# Screening crystals that contain bismuth for a target formation energy

Sought is the one among 13 crystals that contain bismuth whose formation energy equals -1.2375 eV/atom within 0.0800 eV/atom. Each candidate is calculated in turn with PBEsol using VASP 6.6.1.

From earlier calculations, the volume per atom of every candidate is already known, as listed below.

```json
[
  {"candidate": "GaInBiSb", "structure": "R3m", "volume per atom (Å³)": 33.16},
  {"candidate": "GaPbBiTe4", "structure": "I-4m2", "volume per atom (Å³)": 33.34},
  {"candidate": "NaFeBi2O6", "structure": "R3", "volume per atom (Å³)": 13.46},
  {"candidate": "Al4In4Bi4As3P", "structure": "Imm2", "volume per atom (Å³)": 29.39},
  {"candidate": "AgBi3", "structure": "Cmmm", "volume per atom (Å³)": 27.39},
  {"candidate": "Lu2BiP", "structure": "R-3m", "volume per atom (Å³)": 24.10},
  {"candidate": "K2AgBiSb2", "structure": "P-4m2", "volume per atom (Å³)": 33.02},
  {"candidate": "Sr2AlBiO6", "structure": "Fm-3m", "volume per atom (Å³)": 12.55},
  {"candidate": "Sr5CaBi2N2", "structure": "I4/mmm", "volume per atom (Å³)": 26.95},
  {"candidate": "Zn4Bi2S", "structure": "P4/mmm", "volume per atom (Å³)": 23.93},
  {"candidate": "AuSnBi", "structure": "P3m1", "volume per atom (Å³)": 25.96},
  {"candidate": "AgBiSe2", "structure": "R3m", "volume per atom (Å³)": 29.83},
  {"candidate": "TiZnBi2O6", "structure": "R3", "volume per atom (Å³)": 12.57}
]
```

In earlier results for crystals that contain bismuth, those with a larger volume per atom were mostly the ones with a higher formation energy. This is used to pick the next candidate.

The first candidate is AuSnBi, with a formation energy of -0.0805 eV/atom.

Too high. Moving to a smaller volume per atom, the next choice is NaFeBi2O6 (13.46 Å³), which yields -1.2350 eV/atom.

This is the crystal that was looked for, and the search ends here.